The target is an ionisation energy of 4.618 eV for SiGe (zinc blende), within 0.030 eV. The setting to vary is thickness of a hydrogen-capped film with (110) faces. Each run uses r2SCAN in VASP 6.6.1. The settings at which a calculation may be performed are restricted to 4, 9.9, 15.9 and 21.8 Å.

At 21.8 Å, the first run yields 4.513 eV.

An end setting was tried first, and the value was too low. The remaining settings all lie on one side of it. Next comes 9.9 Å, which gives 4.631 eV. The target is met within the tolerance. That ends the search after two runs.